Matching a wanted substitution energy within lead-doped crystals that contain tin

The question is which of 13 lead-doped crystals that contain tin has a substitution energy of 0.459 eV. A tolerance of 0.100 eV is allowed. Each candidate is calculated one at a time with HSE06 in the unnamed plane-wave code. Each candidate's distance to the site's neighbours was calculated before. The values are listed here.

```json
[
  {"candidate": "Sr4SnO6", "crystal structure": "R-3c", "defect": "Pb-doped, cell of 44 atoms", "mean distance to neighbours (Å)": 2.183},
  {"candidate": "Ba2SnO4", "crystal structure": "I4/mmm", "defect": "Pb-doped, cell of 35 atoms", "mean distance to neighbours (Å)": 2.147},
  {"candidate": "Pd9Sn2Bi", "crystal structure": "P4/mmm", "defect": "Pb-doped, cell of 24 atoms", "mean distance to neighbours (Å)": 2.863},
  {"candidate": "Ba5Ga5Sn", "crystal structure": "P-6m2", "defect": "Pb-doped, cell of 44 atoms", "mean distance to neighbours (Å)": 3.554},
  {"candidate": "Ca2SnO4", "crystal structure": "Pbam", "defect": "Pb-doped, cell of 28 atoms", "mean distance to neighbours (Å)": 2.184},
  {"candidate": "CoSn2", "crystal structure": "I4/mcm", "defect": "Pb-doped, cell of 24 atoms", "mean distance to neighbours (Å)": 3.151},
  {"candidate": "Zn2GeSnAs4", "crystal structure": "I-4", "defect": "Pb-doped, cell of 40 atoms", "mean distance to neighbours (Å)": 2.681},
  {"candidate": "InNi3Sn2", "crystal structure": "P6/mmm", "defect": "Pb-doped, cell of 36 atoms", "mean distance to neighbours (Å)": 2.661},
  {"candidate": "Cu2ZnSnS4", "crystal structure": "I-4", "defect": "Pb-doped, cell of 32 atoms", "mean distance to neighbours (Å)": 2.755},
  {"candidate": "CuSn2Sb3", "crystal structure": "Cc", "defect": "Pb-doped, cell of 36 atoms", "mean distance to neighbours (Å)": 2.916},
  {"candidate": "ZnSnAs2", "crystal structure": "I-42d", "defect": "Pb-doped, cell of 32 atoms", "mean distance to neighbours (Å)": 2.691},
  {"candidate": "Mo3Sn", "crystal structure": "Pm-3n", "defect": "Pb-doped, cell of 32 atoms", "mean distance to neighbours (Å)": 2.859},
  {"candidate": "Ti5Sn3", "crystal structure": "P6_3/mcm", "defect": "Pb-doped, cell of 32 atoms", "mean distance to neighbours (Å)": 2.938}
]
```

The choice rests on earlier results for lead-doped crystals that contain tin. There, a larger distance to the site's neighbours mostly comes with a lower substitution energy. The search begins with Pb-doped Ba2SnO4. It gives 2.889 eV. This is too high. So a crystal with a larger distance to the site's neighbours comes next. That is Pb-doped CoSn2, with a distance to the site's neighbours of 3.151 Å. It gives 0.650 eV. The result lies above the target. So we move to a larger distance to the site's neighbours. Pb-doped Ba5Ga5Sn, with 3.554 Å, gives 0.098 eV. Result: no crystal found. According to the rule that guided the search, the distance to the site's neighbours should fall between 3.151 Å and 3.554 Å. The untried candidates all lie outside this range. The nearest value came from Pb-doped CoSn2, with 0.650 eV. In total, three runs were made.